The aim is to find the strain along [001] under uniaxial stress that brings the transverse strain of SnPb2S3 (I4/mmm) to -0.159 % within 0.020 %, using PBE calculations performed in VASP 6.6.1. The available runs are restricted to the settings -1.5, -0.75, +0.75 and +1.5 %.

A first calculation at -1.5 % gives 0.153 %. As the current value is too high and a crystal that is stretched in one direction usually shrinks across it, the search moves to +0.75 %. The result there is -0.085 %. A straight line through the last two runs reaches the target at about +1.45 %. The nearest available setting is +1.5 %, which gives -0.169 %. This lies within the tolerance, and the search is complete after three runs.